Among 8 sheets that contain tin, we look for one that reaches an effective electron mass of 0.111 mₑ, within 0.020 mₑ, calculating each candidate with LDA in CP2K. We know the minimum direct gap of each candidate from earlier calculations, and the table shows these values.

```
candidate            form  minimum direct gap (eV)
SnSe2            5 layers                    0.831
SnSb2Te2Se2  single layer                    0.520
SnS2         single layer                    1.834
ZnSnSe2      single layer                    1.266
Sn2BiSb3Te8  single layer                    0.793
SnO2             3 layers                    1.991
TiSn2S6          2 layers                    0.831
MgSnO2       single layer                    2.262
```

To choose among the candidates, the search uses what earlier results show for sheets that contain tin, namely that a larger minimum direct gap mostly comes with a larger effective electron mass.

The first candidate, TiSn2S6, gives 0.592 mₑ.

This is too high, so the next candidate has a smaller minimum direct gap: SnSb2Te2Se2, with 0.520 eV. It gives 0.113 mₑ.

With this result, the search has found the crystal it needs.